# Finding which of the crystals of space group I4/mmm reach a wanted mean nearest-neighbour distance

This section asks which of 12 crystals of space group I4/mmm reaches a mean nearest-neighbour distance of 2.78 Å, to within 0.01 Å. Candidates are calculated one by one with r2SCAN in the unnamed code. The table below gives the known mean atomic mass for every candidate.

| candidate | mean atomic mass (u) |
|---|---|
| VAl3 | 33.0 |
| LiMg2P2 | 23.5 |
| NbPd3 | 103.0 |
| Cd4Bi2O | 126.2 |
| CsAuBr3 | 113.9 |
| Ag8Sn | 109.1 |
| Ca4Bi2O | 84.9 |
| CaPb2Cl6 | 74.1 |
| LiAgO | 43.6 |
| GaCu2 | 65.6 |
| Pb4Bi2O | 180.4 |
| InAuSn | 143.5 |

For crystals of space group I4/mmm, earlier results link mean atomic mass and mean nearest-neighbour distance. Those with a higher mean atomic mass mostly have a larger mean nearest-neighbour distance. This relation guides the choice.

Cd4Bi2O is calculated first. The result is 2.50 Å. Being below the target, this calls for a candidate with a higher mean atomic mass. Pb4Bi2O, at 180.4 u, gives 2.78 Å. This crystal is therefore the one that was sought.